Tuning the density of AlInTe3 (P6_3/mmc) by pressure

To find the pressure at which AlInTe3 (P6_3/mmc) had a density of 5.64 g/cm³, within 0.03 g/cm³, a series of PBE calculations was run in GPAW. Runs could be performed only at 0, 2, 4 and 6 GPa.

Starting at 0 GPa, the first result was 5.40 g/cm³.

Because pressure raises the density, and the value obtained so far was too low, the appropriate next setting was 4 GPa. It gave 5.85 g/cm³.

Drawing a straight line through the last two results placed the target near 2.1 GPa. The closest setting available was 2 GPa, and it gave 5.64 g/cm³.

The search was therefore finished, having reached 5.64 g/cm³ within the tolerance.